## Finding the biaxial strain in the (100) plane at which SiO2 (Pccn) reaches a target minimum direct gap

Here the biaxial strain in the (100) plane is varied until the minimum direct gap of SiO2 (Pccn) comes to 6.20 eV, allowing 0.01 eV either way. Each run is an r2SCAN calculation in VASP. Runs can be set up at 0, +1, +2 and +3 %, but not at any setting other than these.

The first calculation is at 0 % and yields 6.34 eV. The first run used a setting at one end of the range, and its value came out too high. That leaves only the settings on one side, so the next run uses +1 %. It gives 6.28 eV. Drawing a straight line through the last two points puts the target near +2.3 %. I used +2 %, the closest available setting, and got 6.19 eV. This result is close enough to 6.20 eV, and the search ends after three runs.